Hf2WMo3N6 (P3m1): finding the strain along [0001] under uniaxial stress that gives the wanted density

I wanted the strain along [0001] under uniaxial stress at which Hf2WMo3N6 (P3m1) has a density of 12.10 g/cm³, to within 0.01 g/cm³. To find it, I ran PBEsol in VASP. Runs are possible at -1.6, -0.8, 0, +0.8 and +1.6 % and at no other settings.

First run: -0.8 %, result 12.18 g/cm³. The result so far is too high. Since stretching a crystal usually lowers its density, I moved to +0.8 %, which gives 12.10 g/cm³. The target of 12.10 g/cm³ is met within the tolerance, and the search stops.